Hunting for a particular band gap among crystals of space group P2_1/c

The task is to find, among 15 crystals of space group P2_1/c, one with a band gap of 4.4 eV, give or take 0.2 eV. Candidates are calculated one by one with r2SCAN in GPAW 26.7.0.

The formation energy of every candidate is known from earlier calculations and is listed here.

| candidate | formation energy (eV/atom) |
|---|---|
| CuP2 | -0.16 |
| HfO2 | -3.80 |
| PdPtTe4 | -0.29 |
| TaFeO4 | -2.45 |
| TaAsO | -1.38 |
| HgP4 | 0.01 |
| HgP2 | 0.00 |
| ZrGeO4 | -2.68 |
| Pt5Se4 | -0.38 |
| HfZn2SiO6 | -2.51 |
| Rb2SnI6 | -1.19 |
| K2SnCl6 | -1.73 |
| CaCdC2O6 | -1.96 |
| IrAs2 | -0.57 |
| ZnSnN2 | -0.03 |

Earlier results for crystals of space group P2_1/c show that those with a higher formation energy mostly have a smaller band gap, which helps to guide the choice.

For ZrGeO4, the first crystal calculated, the band gap is 3.1 eV. To bring the value up, the next choice has a lower formation energy: HfO2, at -3.80 eV/atom, giving 4.6 eV. With that result, the search has found its crystal, after two runs.